### Tuning the maximum zone-centre phonon frequency without LO shift of MgZn2S3 (P3m1) through the biaxial strain in the (0001) plane

We look for the biaxial strain in the (0001) plane that brings the maximum zone-centre phonon frequency without LO shift of MgZn2S3 (P3m1) to 390.27 cm⁻¹ (tolerance 0.80 cm⁻¹), calculating with LDA in GPAW 26.7.0. The available settings are 0, +1, +2 and +3 %, and no others.

We start at +2 % and get 378.93 cm⁻¹. That falls short of the target. A second run at +1 % should show the direction, and it gives 384.66 cm⁻¹.

A linear estimate from the last two points puts the target near 0.0 %. We run the closest available setting, 0 %, and get 390.73 cm⁻¹. That is within the tolerance, so the search stops here.

For reference, the full set of runs in the order they were done:

| strain (%) | max. phonon at Γ, no LO shift (cm⁻¹) |
|---|---|
| 2 | 378.93 |
| 1 | 384.66 |
| 0 | 390.73 |